The task is to find the biaxial strain in the (100) plane that brings the minimum direct gap of Sr2Ca2As2O (Cmm2) to 1.270 eV. A deviation of up to 0.005 eV is accepted. We use PBEsol in VASP 6.6.1. We can compute results at -2, -1, 0, +1 and +2 %, and at no other setting.

At +1 %, the first run yields 1.256 eV. This is too low. One run does not show which way to go. So a second run is made at +2 %. It gives 1.281 eV. Two neighbouring settings, +1 % and +2 %, bracket the target of 1.270 eV. Their results both fall outside the tolerance. No other settings lie between them. The best is +2 %, with 1.281 eV. Interpolating in a straight line gives about +1.6 %.